### Which biaxial strain in the (11-20) plane gives Zn3Hg5SeS7 (P3m1) the wanted volume per atom

At which biaxial strain in the (11-20) plane does Zn3Hg5SeS7 (P3m1) have a volume per atom of 24.95 Å³, within 0.01 Å³? The calculations below, done with PBE in SIESTA, answer this. Runs are possible only at -1.5, -1, -0.5 and 0 %.

Run one, at -1 %: 24.87 Å³.

The value so far is too low. Since stretching a crystal usually gives it more volume, the next run was -0.5 %, which gave 24.95 Å³.

That is close enough to 24.95 Å³, so no further runs are needed.